# Dependence of the volume per atom of Pt4SiGe3 (Pm) on biaxial strain in the (001) plane

For Pt4SiGe3 (Pm), the biaxial strain in the (001) plane that gives a volume per atom of 16.114 Å³ within 0.020 Å³ is determined with r2SCAN, using VASP. Runs are restricted to 0, +1, +2 and +3 %.

The search is started at +1 %, where 16.263 Å³ is obtained. Because stretching a crystal usually gives it more volume, and the value so far is too high, the search was moved to 0 %. A value of 16.108 Å³ was found. This lies within the tolerance of the target, and the search is stopped here. Exactly 16.114 Å³ is estimated, by interpolation, to be reached at about +0.04 %.